## Tuning the volume per atom of MgB2 (P6/mmm) by strain along [1-100] under uniaxial stress

Calculations with PBE+D4 in CP2K 2026.2 are used to find the strain along [1-100] under uniaxial stress that gives MgB2 (P6/mmm) a volume per atom of 9.650 Å³, with a tolerance of 0.020 Å³. Runs are available at 0, +1.5, +3 and +4.5 % and at no intermediate or further settings.

Starting at 0 %, the calculated value is 9.434 Å³. Because stretching a crystal usually gives it more volume, a value that is too low indicates which side to search. The next setting was +3 %, and the result was 9.656 Å³. Since this is close enough to 9.650 Å³, the search is complete.